**A screen of crystals of space group P4/mmm by density**

The task is to find, among 13 crystals of space group P4/mmm, one with a density of 10.43 g/cm³, to within 0.60 g/cm³. Each candidate is calculated separately with PBEsol in VASP 6.6.1. Each candidate's mean atomic mass is known from the start and appears in the following table.

| candidate | mean atomic mass (u) |
|---|---|
| VCoSi2 | 41.51 |
| HfIr | 185.36 |
| CrTeO6 | 34.45 |
| TlAuBi2 | 204.83 |
| FePt3 | 160.27 |
| CaTi3O6 | 27.97 |
| MnCoPt6 | 160.54 |
| CaTi2ZnO6 | 29.72 |
| SrHfSnPbO6 | 68.80 |
| TaNbP8 | 52.16 |
| Sr2CaRu3O9 | 44.17 |
| HfAlCo2 | 80.83 |
| Ti2NiRh | 64.33 |

Within crystals of space group P4/mmm, the density has mostly been higher where the mean atomic mass is higher, according to earlier results. This rule, limited to crystals of space group P4/mmm, steers the choice of candidates.

For SrHfSnPbO6, the first candidate, the calculated density is 8.38 g/cm³. That is too low, so the next candidate has a higher mean atomic mass: HfAlCo2, with 80.83 u. It gives 10.17 g/cm³. The search ends with this crystal, after two runs.